### Finding a crystal with a chosen band gap among crystals of space group Imm2

There are 12 crystals of space group Imm2 to choose from. We want one whose band gap is 2.22 eV, within 0.10 eV, and we calculate one candidate at a time with PBE in GPAW. The atomic positions and cell shapes had already been relaxed with PBEsol. The present calculations start from those structures.

The table below gives the mean atomic mass of each candidate, which is known in advance.

```
candidate,mean atomic mass (u)
BaSn2PbO6,67.79
Mg3TeSeS,51.92
SiGeSn2O8,38.84
Hf2SiPbO8,60.02
Hf2SiSnO8,52.65
MgCd2Se3,81.01
Sc2AlGaN4,30.33
GaSb2AsP2,75.02
Hf2SiGeO8,48.81
Si3Ge3N8,29.59
GePb3C2,119.71
Al4GaAs5,55.23
```

For crystals of space group Imm2, earlier results suggest a pattern. Where the mean atomic mass is higher, the band gap is mostly smaller. We let this guide the search. Our first calculation is for SiGeSn2O8. The band gap is 1.76 eV. That is too low, so next we pick a crystal with a lower mean atomic mass: Si3Ge3N8, at 29.59 u. It gives 2.22 eV. That value is near enough to the target, and we stop here with this crystal.